# Screening antimony-doped crystals that contain germanium by substitution energy

Among 12 antimony-doped crystals that contain germanium, find one with a substitution energy of 0.933 eV to within 0.100 eV. Each candidate needs its own LDA calculation in VASP.

Below is the distance to the site's neighbours for each candidate. These values come from earlier calculations.

| candidate | crystal structure | defect | mean distance to neighbours (Å) |
|---|---|---|---|
| Si5GeN8 | I-4 | Sb-doped, cell of 28 atoms | 2.092 |
| SiGe4Sn3 | P-43m | Sb-doped, cell of 32 atoms | 2.657 |
| Si3Ge3N8 | C2 | Sb-doped, cell of 28 atoms | 2.053 |
| GeFe2O4 | spinel | Sb-doped, cell of 28 atoms | 2.028 |
| Si7Ge | R3m | Sb-doped, cell of 32 atoms | 2.547 |
| Ge3Sn | R3m | Sb-doped, +0.5% biaxial strain in the (0001) plane, cell of 28 atoms | 2.693 |
| Si2GeN4 | R3m | Sb-doped, cell of 28 atoms | 2.006 |
| Ge2SnTe2Se | P3m1 | Sb-doped, cell of 24 atoms | 3.050 |
| Si2Ge | P3m1 | Sb-doped, cell of 36 atoms | 2.564 |
| SiGe3Sn2 | P3m1 | Sb-doped, cell of 24 atoms | 2.651 |
| SrLi2GeS4 | I-42m | Sb-doped, +0.8% biaxial strain in the (001) plane, cell of 32 atoms | 2.454 |
| SiGe | zinc blende | Sb-doped, cell of 32 atoms | 2.622 |

Earlier results for antimony-doped crystals that contain germanium show a pattern. Those with a larger distance to the site's neighbours mostly have a lower substitution energy. This guides our choice. First up is Sb-doped Si5GeN8, with a result of 5.637 eV. This is above the target. Next comes Sb-doped Ge2SnTe2Se, whose distance to the site's neighbours is larger: 3.050 Å. It gives 0.591 eV. The value falls short. We choose Sb-doped Ge3Sn next, since its distance to the site's neighbours, 2.693 Å, is smaller. It gives 0.495 eV. This goes the wrong way. Sb-doped Ge3Sn breaks the rule of thumb, which shows that the distance to the site's neighbours alone does not decide. The search continues. A smaller distance to the site's neighbours should bring the value up. So we try Sb-doped SiGe3Sn2, at 2.651 Å. The result is 0.540 eV. The result is below the target. We move to Sb-doped Si2Ge, with a smaller distance to the site's neighbours of 2.564 Å. Its result is 1.086 eV. Drawing a straight line through the last two results suggests a distance to the site's neighbours of about 2.588 Å. Next is Sb-doped SiGe, which comes nearest with 2.622 Å. It returns 0.879 eV. That matches 0.933 eV. The search ends after six runs.